# Matching a target mean nearest-neighbour distance within crystals of two elements

Among 14 crystals of two elements, we look for a mean nearest-neighbour distance of 1.61 Å, within 0.05 Å, and run MACE-MPA-0+D3(BJ) in MACE 0.3.16 on one candidate at a time. The following table lists the mean atomic mass, known beforehand for every candidate.

```
candidate,structure,mean atomic mass (u)
CsCl,CsCl type,84.18
ZrS2,Pca2_1,51.78
AlN,P6_3/mmc,20.49
GeO2,I-42d,34.88
InTe,P-6m2,121.21
SiS2,CdI2 type,30.74
GaSb,zinc blende,95.74
HfTe5,Cmcm,136.08
BrF3,Cmc2_1,34.22
SiO2,P4_12_12,20.03
Bi2Se3,R-3m,130.97
Si7Sn9,Cm,79.06
MgS,rock salt,28.18
IrSb3,Im-3,139.38
```

The choice follows a trend in earlier results for crystals of two elements: a higher mean atomic mass usually comes with a larger mean nearest-neighbour distance. We begin with GaSb, which gives 2.65 Å. The result exceeds the target. We therefore pick SiO2, whose mean atomic mass is lower at 20.03 u, and obtain 1.63 Å. The search ends with SiO2, at 1.63 Å, after two runs.